Data for crystals of space group Imm2: locating a given Young's modulus

Among 13 crystals of space group Imm2, one with a Young's modulus of 263.1 GPa is wanted, to within 10.0 GPa. The Young's modulus is obtained for each candidate in turn with PET-MAD-S 1.6, using UPET. Earlier calculations provide the mean nearest-neighbour distance of every candidate, as listed in the following table.

```
candidate,mean nearest-neighbour distance (Å)
Al3SbAsP,2.4725
Zn2BeS3,2.1852
Si4GePb,2.4435
Ga3SbAsP,2.4628
GaIn4Sb5,2.7613
GaInTlSb3,2.7697
Al3SbAs2,2.4972
GeSn4C,2.4921
Ga2InSb3,2.6822
ZrHfNbN3,2.2355
NbMoN2,2.1939
Mg4CdSe4S,2.5354
Ge2SnC3,2.0075
```

Among crystals of space group Imm2, a larger mean nearest-neighbour distance has mostly gone with a lower Young's modulus in earlier results, and the choice of candidates is guided by this.

For Mg4CdSe4S, the first candidate, the Young's modulus comes out at 47.4 GPa.

The result is below the target, which points to a crystal with a smaller mean nearest-neighbour distance. Ge2SnC3, whose mean nearest-neighbour distance is 2.0075 Å, gives 300.5 GPa.

Too high, so the search moves to a larger mean nearest-neighbour distance. NbMoN2, at 2.1939 Å, yields 364.1 GPa.

The value for NbMoN2 departs from the target, contrary to expectation from its mean nearest-neighbour distance. Other factors play a part, and the search proceeds. Since the result exceeds the target, Si4GePb is chosen next for its larger mean nearest-neighbour distance of 2.4435 Å. Its value is 99.7 GPa.

On a straight line through the two latest results, the target corresponds to a mean nearest-neighbour distance of about 2.2892 Å. Among the remaining candidates ZrHfNbN3 is nearest, with 2.2355 Å. Its value is 259.4 GPa.

This crystal matches the target within the tolerance and is the one sought.